Goal: among 12 crystals of space group Amm2, one with a volume per atom of 22.6 Å³, within 0.7 Å³. I run LDA in CP2K on the candidates one after the other. Candidates with their mean atomic mass, known in advance:

| candidate | mean atomic mass (u) |
|---|---|
| ZrTiAl4O10 | 25 |
| Al2In2BiAs3 | 90 |
| Ga3AlAs4 | 67 |
| Si5Ge2Sn | 51 |
| Al4GaIn3As8 | 70 |
| ScBN2 | 21 |
| Ca2GaSb | 68 |
| Sc2AlGaAs4 | 61 |
| GaIn3P4 | 67 |
| Ca2InSb | 79 |
| Ca2AlSb | 57 |
| Mg2Zn2TeS3 | 50 |

Earlier results for crystals of space group Amm2 show that those with a higher mean atomic mass mostly have a larger volume per atom. I use this to choose the next candidate. For Al2In2BiAs3, the first candidate, the result is 26.8 Å³. To bring the value down I chose Ca2InSb, whose mean atomic mass of 79 u is lower. Its result is 28.1 Å³. With Ca2InSb the result got further from the target, so the mean atomic mass alone does not decide it. To bring the value down I chose Ca2AlSb, whose mean atomic mass of 57 u is lower. Its result is 26.8 Å³. The result is above the target, so I picked Mg2Zn2TeS3, with a lower mean atomic mass of 50 u. Result: 22.7 Å³. That matches 22.6 Å³ within tolerance, so I have my crystal.